Calculations with HSE06@PBE in GPAW 26.7.0 are made for one candidate at a time to find which of 13 films with (110) faces has an electron affinity of 3.8 eV to within 0.1 eV. All structures were first relaxed with LDA and then used as input.

The band gap of each candidate is known from earlier calculations and is listed below.

```
candidate       crystal structure                     film  band gap (eV)
CdF2(110)                fluorite                   11.2 Å          5.171
AgInTe2(110)                I-42d                    6.7 Å          1.289
NbBO4(110)               I4_1/amd                    4.4 Å          4.543
KNa2TlH4(110)                   –  10 Å, Tl at the surface          2.190
Ta2O5(110)                   Cmmm                    7.3 Å          4.674
AlAgTe2(110)                I-42d                   11.0 Å          2.098
CsCl(110)               CsCl type                   14.0 Å          5.734
SrF2(110)                fluorite                   12.0 Å          7.533
Si6AsN5O3(110)                  –  14 Å, As at the surface          1.540
Na2S(110)            antifluorite                   15.8 Å          3.342
SrO(110)                rock salt                    7.2 Å          3.180
ZrSiO4(110)              I4_1/amd                    4.6 Å          6.018
B5As2P3(110)                    –   8 Å, As at the surface          1.203
```

The choice of candidates follows a trend seen earlier for films with (110) faces. Where the band gap is larger, the electron affinity is mostly smaller. Run 1: SrO(110), 1.2 eV. This is too low, so a crystal with a smaller band gap is next: B5As2P3(110), with 1.203 eV. It gives 4.4 eV. A straight line through the last two results puts the target at a band gap of about 1.574 eV. Of the remaining candidates, Si6AsN5O3(110) (1.540 eV) is nearest. It gives 4.4 eV. The value exceeds the target. Next is KNa2TlH4(110), which has a larger band gap (2.190 eV). Result: 1.6 eV. Since the result is below target, AlAgTe2(110) is chosen for its smaller band gap of 2.098 eV. It gives 3.8 eV. This is the crystal that was looked for, and the search ends.